### Picking a crystal by band gap among crystals of space group P3m1

The goal is to find, among 12 crystals of space group P3m1, a crystal whose band gap is 0.30 eV to within 0.06 eV. The band gap was computed with PBEsol in GPAW, candidate by candidate. For the geometries, I used structures that had already been relaxed with LDA, a different method. Known mean atomic mass for all candidates:

```
candidate   mean atomic mass (u)
Zn2SeS                      60.4
AlGaIn4As6                  83.8
GaAlSb2                     85.1
ScInO3                      41.6
CoIrRu                     117.4
HfSiSnC                     84.3
Cd2SeS                      84.0
Ni2PdPtSi2                  79.2
Hg2SeS                     128.1
ScAl2InAs4                  64.2
Si5SnC6                     27.6
InAlN2                      42.5
```

Among crystals of space group P3m1, the earlier data show mean atomic mass and band gap mostly moving in opposite directions: a higher mean atomic mass usually means a smaller band gap. The choice of candidates follows that.

Starting with Zn2SeS, the calculated band gap is 1.53 eV.

That's above the target. Next is CoIrRu, whose mean atomic mass is higher at 117.4 u, and it gives 0.00 eV.

Since the result is below the target, I picked a crystal with a lower mean atomic mass, GaAlSb2 with 85.1 u, and got 0.26 eV.

This one meets the target of 0.30 eV, so the search ends here after three runs.